We look for a crystal among 13 crystals that contain sodium whose band gap is 3.222 eV, to within 0.100 eV. Each candidate is calculated in turn, using revTPSS in VASP. Structural relaxation was done separately, using PBEsol.

The known mean atomic mass of each candidate is given in the following table.

| candidate | mean atomic mass (u) |
|---|---|
| NaInS2 (R-3m) | 50.5 |
| Na2SO4 (Cmcm) | 20.3 |
| CsNaH2 (R-3m) | 39.5 |
| NaLiBi2O6 (R32) | 54.4 |
| K2NaBiF6 (P4/mmm) | 42.4 |
| Na7Pt4Sb (R3) | 88.6 |
| NaLaTiTaO6 (F-43m) | 48.7 |
| NaLaTaAlO6 (F-43m) | 46.6 |
| Na6AsPSe4S4 (P1) | 43.0 |
| NaLiNb2O6 (R3) | 31.2 |
| NaCuO (P4/mmm) | 34.2 |
| NaPbI3 (cubic perovskite) | 122.2 |
| Na3AsSe4 (P-42_1c) | 57.5 |

For crystals that contain sodium, earlier results link the mean atomic mass and the band gap. Where the mean atomic mass is higher, the band gap is mostly smaller. This guides the selection.

First, Na2SO4 is calculated. The result is 5.425 eV.

The target is lower than this result. A candidate with a higher mean atomic mass is therefore chosen. Na3AsSe4, at 57.5 u, gives 0.607 eV.

From a linear estimate through the last two points, the target lies at a mean atomic mass of about 37.3 u. CsNaH2, at 39.5 u, comes closest and returns 2.536 eV.

A straight line through the last two results puts the target at a mean atomic mass of about 33.1 u. Of the crystals left, NaCuO comes nearest with 34.2 u, and it gives 0.525 eV.

The result for NaCuO moved away from the target, against the rule of thumb. So mean atomic mass is not all that counts. Since the value was below the target, the search moved to a lower mean atomic mass with NaLiNb2O6, at 31.2 u, which gave 3.218 eV.

This crystal meets the requirement. The search ends after five runs.